Our task is to find the strain along [0001] under uniaxial stress that brings the density of GaAlAs2 (R3m) to 4.59 g/cm³, within 0.01 g/cm³. Each trial is a calculation with GFN1-xTB, run in tblite 0.8.0. The choice is restricted. Runs are possible at -4.5, -3, -1.5 and 0 %, and not at values in between.

The search begins at 0 %, and this run gives 4.48 g/cm³. Here the result is too low. Since stretching a crystal usually lowers its density, we can tell where to look rather than guess. The next run uses -1.5 %, and it yields 4.52 g/cm³. The last two runs define a straight line. It meets the target at about -4.1 %, so we take the nearest setting, -4.5 %. The result is 4.59 g/cm³. We are now within the tolerance, and the search is complete.